## Tuning the mean nearest-neighbour distance of Al2Cu (antifluorite) by biaxial strain in the (001) plane

To see at which biaxial strain in the (001) plane Al2Cu (antifluorite) attains a mean nearest-neighbour distance of 2.4809 Å, within 0.0010 Å, we run a sequence of calculations with PET-OMAD-S in UPET 0.3.1. It is worth stating the constraint explicitly: the only settings available for runs are -3, -2, -1 and 0 %.

Starting at -2 %, we find 2.4628 Å.

The value so far is too low. Since stretching a crystal usually moves its atoms apart, the next setting should lie on the side this indicates, and so we take 0 %, which gives 2.4804 Å.

That meets the tolerance, and we can stop after two runs.